### Pressure needed to reach a target lattice parameter a in Zn2CdP2 (P-42m)

The task is to find the pressure at which Zn2CdP2 (P-42m) has a lattice parameter a of 5.548 Å, to within 0.010 Å. The calculations use PBEsol in VASP. For this question, results exist at 0, 5, 10 and 15 GPa only.

The search starts at 5 GPa, and the value there is 5.642 Å. The value so far is too high. Since pressure usually shortens the lattice parameters, the next setting to try is 10 GPa, which gives 5.552 Å. Since this lies within the tolerance, the search is finished.